Screening crystals that contain nickel for a target Young's modulus

Which of 9 crystals that contain nickel has a Young's modulus of 99.4 GPa, within 4.0 GPa? The Young's modulus is calculated for one candidate at a time, with EAM in LAMMPS. The table below shows the volume per atom for each candidate. The values come from earlier calculations.

| candidate | volume per atom (Å³) |
|---|---|
| Fe2Ni3Au3 (P-4m2) | 13.40 |
| Al5Ni (P4/mmm) | 15.78 |
| Fe4CoNi2Cu (P4/mmm) | 11.51 |
| Ni3Au (Pmmm) | 12.46 |
| FeCoNiPd (P4mm) | 12.15 |
| FeNi2Pd (R3m) | 12.25 |
| FeNi7 (Cmmm) | 10.98 |
| Fe7Ni (Pmmm) | 11.45 |
| FeCoNiCu (Pmn2_1) | 11.42 |

We choose candidates using a trend in earlier results for crystals that contain nickel. In these, the Young's modulus is mostly lower when the volume per atom is larger.

The first candidate is Fe7Ni. Its Young's modulus comes out at 203.9 GPa.

Since the value is too high, we move to a larger volume per atom. The candidate is Al5Ni (15.78 Å³), which gives 82.5 GPa.

Since the value is too low, we move to a smaller volume per atom. The candidate is Fe2Ni3Au3 (13.40 Å³), which gives 101.8 GPa.

The result is close enough to the target of 99.4 GPa. This crystal is the answer, found after three runs.